# Finding the biaxial strain in the (001) plane that gives HfP2S6 (Fdd2) a target density

This search asks at which biaxial strain in the (001) plane the density of HfP2S6 (Fdd2) reaches 2.866 g/cm³, within 0.005 g/cm³. r2SCAN calculations in VASP answer it. The data set contains runs at -1, -0.5, 0, +0.5 and +1 % only.

Starting at 0 %, the calculation gives 2.913 g/cm³. The value so far is too high. Since stretching a crystal usually lowers its density, the search moves to +0.5 %, which gives 2.889 g/cm³. Drawing a straight line through the last two results, we expect the target at about +0.98 %. The run at +1 %, the nearest option, yields 2.866 g/cm³. With this result inside the tolerance, the search is complete.